# Finding the biaxial strain in the (010) plane that gives TiWO5 (Pmn2_1) a chosen strain normal to the plane

Calculations with PBEsol, run in Quantum ESPRESSO 7.5, can tell us at which biaxial strain in the (010) plane the strain normal to the plane of TiWO5 (Pmn2_1) comes to 0.3 %, within a tolerance of 0.1 %. Only the following settings can be computed: -1, -0.5, +0.5 and +1 %.

The search opens at +0.5 %, with a result of −0.3 %. It is known that a crystal that is stretched in a plane usually gets thinner across it. Because the result obtained so far is too low, the next run uses −1 %, and it yields 0.7 %. Drawing a straight line through the two most recent results points to about −0.40 %. We take the closest setting, −0.5 %, and get 0.3 %. The target of 0.3 % has now been reached closely enough, and the search finishes after three runs.